**WS2 (P6_3/mmc): setting band gap by biaxial strain in the (0001) plane**

Search over biaxial strain in the (0001) plane for WS2 (P6_3/mmc). Target band gap: 0.92 eV ± 0.01 eV. Method PBE+D3(BJ), program unnamed. We can compute at -2, -1, 0, +1 and +2 %, and at no setting in between.

The starting run, at 0 %, yields 0.88 eV. Below target. One run does not show which way to go, so -2 % is tried next: 0.92 eV. This result is close enough to 0.92 eV, and the search ends.